Which of 11 crystals that contain gallium has a formation energy of −2.463 eV/atom, within 0.080 eV/atom? The formation energy is calculated for one candidate at a time with SevenNet-l3i5+D3(BJ) in SevenNet 0.13.0. The candidates and their known mean atomic masses are listed here.

```
candidate     structure  mean atomic mass (u)
Ga4TeSeS2          P3m1                  68.7
Mg2AlGa3O8         R-3m                  29.5
Zn2AlGa3O8         R-3m                  35.4
GaCuTeSe     I2_12_12_1                  85.0
BaGaBCl2O3       P6_3/m                  42.1
Sc3AlGa2N6           Cm                  32.1
GaInO3               Cm                  46.5
GaInSe2              Pm                  85.6
Al2GaIn3Sb6          Cm                  99.9
ScGa2InO6         P-3m1                  39.5
AlGa2N3          Cmc2_1                  34.7
```

Earlier results for crystals that contain gallium show that those with a higher mean atomic mass mostly have a higher formation energy. This guides the choice of candidate.

1. AlGa2N3 is taken first. Its formation energy is −0.921 eV/atom.
2. With the result above the target, Mg2AlGa3O8 follows, having a mean atomic mass of 29.5 u, which is lower. Its result is −2.419 eV/atom.

This crystal meets the target within the tolerance and is the one sought, found after two runs.